# WMoSe4 (P-6m2): volume per atom as a function of biaxial strain in the (0001) plane

The question is at which biaxial strain in the (0001) plane the volume per atom of WMoSe4 (P-6m2) reaches 20.363 Å³, within 0.070 Å³. Calculations with PET-OMat-S+D3(BJ) in UPET answer it. Each run must use one of the settings 0, +1.5, +3 and +4.5 %.

Starting at 0 % gives a value of 19.887 Å³.

It is known that stretching a crystal usually gives it more volume. The value reached so far is too low. The next run therefore uses +1.5 %. Its result is 20.330 Å³.

With 20.330 Å³, the run at +1.5 % lies within the tolerance. The search is complete after two runs.